**Finding the biaxial strain in the (001) plane at which WMo3O12 (Pm) reaches a target effective electron mass**

Which biaxial strain in the (001) plane gives WMo3O12 (Pm) an effective electron mass of 0.9 mₑ, within 0.1 mₑ? Runs with rev-vdW-DF2 in VASP are carried out until this is settled. Calculations can be carried out only at the following settings: 0, +1.5, +3 and +4.5 %.

We begin at +1.5 % and obtain 1.1 mₑ. This lies above the target. A second run at +3 % is needed to establish the direction, and it gives 1.4 mₑ. A straight line through the last two runs reaches the target at about +0.5 %. The nearest available setting is 0 %, which gives 0.9 mₑ. Since this is within the tolerance, the search is complete.